## The volume per atom of HfSiS (P4/nmm) as a function of biaxial strain in the (001) plane

This brief looks for the biaxial strain in the (001) plane at which HfSiS (P4/nmm) has a volume per atom of 17.02 Å³, to within 0.03 Å³. The calculations use MACE-MPA-0 and are run with MACE 0.3.16. For reference, the available settings are -1, 0, +1 and +2 %, and no others.

We begin at 0 %, which gives 16.55 Å³.

So far the result is too low, and stretching a crystal usually gives it more volume. The search therefore continues with +2 %, and the value becomes 17.01 Å³. This falls within the tolerance, so the search is complete.